The question here is which of 15 crystals of space group P6_3/mmc has a phonon-limited resistivity at 300 K of 35.54 μΩ cm, within 2.00 μΩ cm. I calculated the phonon-limited resistivity at 300 K for one candidate at a time with r2SCAN in the unnamed plane-wave code. I list below the Drude plasma energy of the candidates, as known from earlier calculations.

| candidate | Drude plasma energy (eV) |
|---|---|
| SrPtAs | 4.79 |
| Rh | 8.26 |
| ReB2 | 6.19 |
| Zr2S | 2.73 |
| Ti2Al | 3.22 |
| OsB2 | 3.75 |
| Au | 9.00 |
| Cu | 8.91 |
| LaZnSi | 3.42 |
| Ti2In | 3.26 |
| RuB2 | 3.67 |
| Pd | 5.83 |
| Hf2S | 2.97 |
| SrPdAs | 4.67 |
| Cd | 8.09 |

The choice was guided by earlier results for crystals of space group P6_3/mmc, in which a higher Drude plasma energy mostly came with a lower phonon-limited resistivity at 300 K. I began with Cd, which gave 11.96 μΩ cm. As the result was below the target, the next candidate needed a lower Drude plasma energy. Pd, with 5.83 eV, gave 19.15 μΩ cm. This is too low, so I turned to a crystal with a lower Drude plasma energy: SrPdAs, whose Drude plasma energy is 4.67 eV. It gave 34.79 μΩ cm. With this result inside the tolerance, this crystal is the one sought, found after three runs.